We search 16 crystals that contain indium for one whose elastic constant C44 equals 18.8 GPa within 3.0 GPa. Each candidate requires a calculation with SevenNet-l3i5+D3(BJ), carried out in SevenNet.

The following table gives the formation energy of the candidates, as obtained in earlier calculations.

```
candidate,structure,formation energy (eV/atom)
Ga3In2SbAs4,R3m,-0.1749
ScInO3,R3c,-2.6076
ScIn3O6,R3,-2.1248
NbInSiGeO8,I-4m2,-2.1430
Na2InH4BrO4,P4/nmm,-1.3802
YGa2InO6,P-3m1,-2.2761
ScGa2InO6,R3,-2.2428
ScInCdO4,R3m,-2.1131
Ga3In2N5,R3m,-0.3026
Sc2AlInO6,P-6m2,-2.8786
In4Se3S,P3m1,-0.5123
GaIn5Se5S,P3m1,-0.5047
Zn2AlIn3O8,R-3m,-1.8054
Y2ScInO6,R3,-3.1079
GaIn4BN6,P3,-0.1363
ScZnInO4,R3m,-2.2305
```

In earlier results for crystals that contain indium, the formation energy and the elastic constant C44 mostly move in opposite directions: a higher formation energy goes with a lower elastic constant C44. This is used to select the next candidate.

1. The calculation for Y2ScInO6, the first candidate, yields 62.4 GPa.
2. The value is above the target, which points to a higher formation energy. Accordingly, Na2InH4BrO4 (formation energy -1.3802 eV/atom) is calculated and gives 21.0 GPa.

This crystal is therefore the one that was sought, and the search ends here.